Goal: a transverse strain of -0.39 % for Hf4CN3 (Pmmm), within 0.06 %, by varying the strain along [001] under uniaxial stress. All runs use PBE in VASP. Runs are possible only at -2.4, -1.2, +1.2 and +2.4 %.

Starting at -2.4 %, the result is 0.59 %. It is known that a crystal that is stretched in one direction usually shrinks across it. As the value so far is too high, +1.2 % is chosen next and yields -0.29 %.

Not far enough yet. The run at +2.4 %, further in the same direction, gives -0.57 %. The target -0.39 % lies between the results for the neighbouring settings +1.2 % and +2.4 %, but neither is within the tolerance. The closest is +1.2 %, with -0.29 %. A straight line between the two results reaches the target at about +1.6 %.